This search went through 13 crystals that contain aluminium to find one with a volume per atom of 19.48 Å³, within 0.70 Å³, with the volume per atom obtained for each candidate in turn from PET-OMat-S calculations in UPET 0.3.1. Before the search, the mean atomic mass of every candidate was already known. The values are listed here.

| candidate | structure | mean atomic mass (u) |
|---|---|---|
| Zr2TiAl | Heusler | 64.3 |
| NbAl10W | P312 | 45.5 |
| Al2Ga | CdI2 type | 41.2 |
| AlIn5Sb6 | Cm | 111.0 |
| Al2CoCu | P-6m2 | 44.1 |
| Hf3V3Al6C10 | P-3m1 | 44.1 |
| Y2Sc3AlN6 | P3m1 | 35.3 |
| Al5Ni2Cu3 | P4/mmm | 44.3 |
| Al2NiPt | Heusler | 76.9 |
| Sc4AlN5 | I4/m | 27.7 |
| AlInAs2N4 | P-4m2 | 43.5 |
| KScAl2Au2 | Cm | 88.7 |
| Al6Sb5P | Pm | 66.8 |

The choice of the next candidate followed earlier results for crystals that contain aluminium, in which a higher mean atomic mass was mostly accompanied by a larger volume per atom. Y2Sc3AlN6 was taken first, and its volume per atom came out at 12.06 Å³. The value fell short of the target, so the search turned to a crystal with a higher mean atomic mass, Zr2TiAl at 64.3 u. The result was 19.91 Å³. This crystal met the requirement, and no further candidates were checked.